This section looks for the biaxial strain in the (11-20) plane that brings the volume per atom of SiGe (R-3m) to 21.59 Å³ within 0.03 Å³. Each run is a PBE calculation in GPAW 26.7.0. Calculations are limited to this set: -1.5, -1, -0.5 and 0 %.

Starting at 0 %, we obtain 22.10 Å³.

The result so far is too high. Since stretching a crystal usually gives it more volume, the next run uses -0.5 %, which gives 21.93 Å³.

Drawing a straight line through the last two results, the target lies near -1.50 %. The nearest available setting, -1.5 %, gives 21.60 Å³.

This is within the tolerance of the target, so the search stops here.